At which biaxial strain in the (0001) plane does the density of Ge2Sn4Te5Se (P3m1) reach 6.027 g/cm³, within 0.020 g/cm³? Calculations with PBE in GPAW 26.7.0 can answer this. Runs were possible at a fixed set of settings only. These were -3, -1.5, 0, +1.5 and +3 %.

We start at −1.5 %. The result is 6.144 g/cm³. The current value is too high. Here the physics helps, since stretching a crystal usually lowers its density. The next setting is therefore +1.5 %. It gives 5.981 g/cm³. Draw a straight line through the last two points. It reaches the target near +0.7 %. At 0 %, the nearest option, the result is 6.063 g/cm³. The best the search can offer is 0 %, with 6.063 g/cm³. It is not within the tolerance. The target of 6.027 g/cm³ lies between the results for the neighbouring settings 0 % and +1.5 %. On a straight line between those results, it would be reached at about +0.7 %.